Which of 12 crystals of three elements has a volume per atom of 12.428 Å³, within 0.700 Å³? We calculated the volume per atom with LDA in SIESTA, one candidate at a time. The mean atomic mass of each candidate is known and given in the table.

```
candidate          mean atomic mass (u)
SrPbS2 (P4/mmm)                   89.73
ZrW2S6 (P3m1)                     72.36
HfPtS4 (C2/m)                     83.64
Li8SO3 (Pm-3m)                    11.30
TaNbP2 (C2/m)                     83.95
PdSnSb2 (R3m)                    117.16
CaCo2Ge2 (I4/mmm)                 60.64
In4SbAs3 (Cm)                    100.73
ScHfN2 (P4/mmm)                   62.87
CdSiN2 (R3m)                      42.13
In2AsN (P3m1)                     79.64
AlCuIr (Imma)                     94.25
```

Among crystals of three elements, a higher mean atomic mass mostly goes with a larger volume per atom, according to earlier results. This trend guided the search.

For ZrW2S6, the first candidate, the volume per atom is 17.765 Å³.

The value is too high. The next candidate, CdSiN2, has a lower mean atomic mass of 42.13 u and gives 11.877 Å³.

Its value matches 12.428 Å³ within the tolerance, so this crystal is the one we looked for.